## The mean nearest-neighbour distance of HfPtSi (half-Heusler) as a function of the biaxial strain in the (001) plane

Using PET-OMat-S in UPET, we seek the biaxial strain in the (001) plane for which the mean nearest-neighbour distance of HfPtSi (half-Heusler) comes to 2.657 Å, allowing a tolerance of 0.003 Å. Only the settings -1.2, 0, +1.2 and +2.4 % were available for the calculations, and any answer must be drawn from them.

We begin at 0 %, which yields 2.638 Å.

The value so far was too low. Because stretching a crystal usually moves its atoms apart, the next run used +2.4 %, which gave 2.662 Å.

Since the target falls between the values at 0 % and +2.4 %, we try +1.2 %, which lies in between, and obtain 2.649 Å.

No setting reached the target. The neighbouring settings +1.2 % and +2.4 % bracket 2.657 Å, but neither result falls within the tolerance. The closer of the two is +2.4 %, at 2.662 Å, and a straight line between the two results reaches the target at about +1.9 %.